## Finding the right strain along [010] under uniaxial stress for a target mean nearest-neighbour distance in GaSBr (Pmmn)

Using PBE+D3(BJ) in Quantum ESPRESSO, I looked for the strain along [010] under uniaxial stress at which the mean nearest-neighbour distance of GaSBr (Pmmn) equals 2.474 Å to within 0.002 Å. I could only run the calculations at -3.6, -2.4, -1.2 and 0 %, so the answer has to come from those settings.

I began with -3.6 %, which gives 2.477 Å. At the edge of the available range, the first setting gives a value above the target. The search is thus restricted to one side. Setting -1.2 % is tried next and yields 2.462 Å. -3.6 % and -1.2 % lie on either side of the target, so -2.4 % is the natural next step. It gives 2.469 Å. The search finishes without a match. The target of 2.474 Å falls between the results for the neighbouring settings -3.6 % and -2.4 %, yet both miss it by more than the tolerance. I would pick -3.6 %, at 2.477 Å, as the closest, and a straight line between the two results crosses the target at roughly -3.2 %.